# Finding a wanted formation energy among crystals that contain lanthanum

Find one of 11 crystals that contain lanthanum whose formation energy is -2.9797 eV/atom, within 0.0900 eV/atom. You compute the candidates one after another using PBE in the unnamed plane-wave code.

Earlier calculations give the mean nearest-neighbour distance for every candidate. We collect these values in the following table.

| candidate | structure | mean nearest-neighbour distance (Å) |
|---|---|---|
| La2FeSiO6 | P-1 | 1.9565 |
| SrLaPd4Ge4 | Pmmn | 2.6936 |
| La2ScAl3O9 | P-3m1 | 2.0246 |
| LaLuSc2Al4O12 | C2/m | 1.9292 |
| LaTi2AgO6 | P4/mmm | 2.1016 |
| KLaHf2O6 | Fm-3m | 2.2418 |
| La3GdPt4Bi4 | P-43m | 2.9790 |
| NaLaTa2O7 | I-4m2 | 2.0489 |
| LaPd2Ge2 | I4/mmm | 2.7067 |
| LaAl3O6 | R3 | 1.9443 |
| LaMnBiAs | I4/mmm | 2.8709 |

We pick candidates with a simple rule that holds for crystals that contain lanthanum: a larger mean nearest-neighbour distance usually comes with a higher formation energy. For LaPd2Ge2, the first candidate, you obtain -0.8474 eV/atom. The result lies above the target. You move to a smaller mean nearest-neighbour distance and pick LaLuSc2Al4O12 (1.9292 Å), which yields -3.1489 eV/atom. From a linear estimate, the target sits at a mean nearest-neighbour distance of about 1.9864 Å. La2FeSiO6, with 1.9565 Å, is the nearest candidate left and gives -2.7047 eV/atom. That is too high, so the next candidate has a smaller mean nearest-neighbour distance: LaAl3O6, with 1.9443 Å. It gives -2.9865 eV/atom. That matches the target of -2.9797 eV/atom, and the search ends after four runs.